Matching a desired band gap within crystals that contain fluorine

Among 9 crystals that contain fluorine, we seek one with a band gap of 2.9 eV to within 0.2 eV, calculating the band gap with HSE06 in VASP for one candidate at a time. The candidates are listed below together with their formation energy, as obtained in earlier calculations.

```
candidate,formation energy (eV/atom)
Ba4ClF7 (Pm),-3.8103
Li4NF (R-3m),-1.2032
NbTlF8 (Amm2),-2.6363
InPF6 (R-3),-2.5691
KCdF3 (cubic perovskite),-2.5405
VTlF8 (Amm2),-2.3680
InAsF6 (R-3),-2.1760
TlSbF8 (Amm2),-2.0814
BaGeF6 (R-3m),-3.2462
```

Among crystals that contain fluorine, previous calculations show that a higher formation energy generally accompanies a smaller band gap. The selection is informed by this correlation.

1. We begin with KCdF3, for which the band gap is 5.1 eV.
2. As this exceeds the target, a crystal with a higher formation energy is chosen next: TlSbF8, with -2.0814 eV/atom, which gives 2.9 eV.

Agreement with 2.9 eV is achieved within the tolerance, identifying this crystal as the one sought.